SevenNet-l3i5 calculations in SevenNet are used to find the strain along [001] under uniaxial stress at which the volume per atom of ZrHfO4 (I4_1/a) equals 11.64 Å³ to within 0.01 Å³. Runs are available at 0, +0.5, +1 and +1.5 % and at no other settings.

A first calculation at 0 % returns 11.52 Å³. The value obtained so far is too low. Since stretching a crystal usually gives it more volume, the next run uses +1 %, which gives 11.61 Å³. At +1.5 %, the available setting closest to the linear estimate of +1.33 % from the last two runs, the result is 11.66 Å³. We therefore have to stop without a setting that meets the target. The results for +1 % and +1.5 % bracket the target of 11.64 Å³, but both miss the tolerance. +1.5 % comes closest, giving 11.66 Å³. A straight line between the two results crosses the target at about +1.30 %.

All runs discussed so far are collected in the following table, in the order they were carried out.

```
strain (%)  volume per atom (Å³)
0                          11.52
1                          11.61
1.5                        11.66
```